ZnSe (zinc blende): finding the right biaxial strain in the (001) plane for a target mean nearest-neighbour distance

What biaxial strain in the (001) plane puts the mean nearest-neighbour distance of ZnSe (zinc blende) at 2.4982 Å? Within 0.0010 Å is good enough. We try settings one by one with PBE in ABINIT 10.8.3. Runs are possible at -2, -1, 0, +1 and +2 %. That's the full list.

First run: -1 %. Result: 2.4772 Å. The last value was too low. We know stretching a crystal usually moves its atoms apart. That tells us the side to search. +1 % is next, and it gives 2.4915 Å. Draw a straight line through the last two runs. It hits the target at about +1.9 %. The nearest setting we can use is +2 %. There we get 2.4988 Å. Close enough to 2.4982 Å. We can stop.